Finding a target bulk modulus among crystals that contain indium

To find a crystal with a bulk modulus of 166 GPa, within 3 GPa, candidates from a set of 9 crystals that contain indium are calculated one by one. The calculations use SevenNet-l3i5 in SevenNet 0.13.0.

Earlier calculations give the formation energy for every candidate, as shown in the following table.

```
candidate	formation energy (eV/atom)
InPtRuSb (Cm)	-0.243
GaIn5Sb4AsP (Cm)	-0.156
In4SbAs3 (Cmmm)	-0.034
NaInSnO4 (Pmc2_1)	-1.644
InAgO2 (R-3m)	-1.059
In2CdSnO6 (P-6m2)	-1.296
AlGa2In2P5 (R3m)	-0.361
LuAl4In3O12 (R3)	-2.502
Sr5AlIn4 (P4/mmm)	-0.354
```

Among crystals that contain indium, earlier results suggest that the bulk modulus mostly falls as the formation energy rises. The search uses this to choose the next candidate.

First, AlGa2In2P5 is calculated. Its bulk modulus is 61 GPa.

To bring the result up, the search picks a crystal with a lower formation energy: LuAl4In3O12 (-2.502 eV/atom). It gives 164 GPa.

This crystal meets the target of 166 GPa, which ends the search.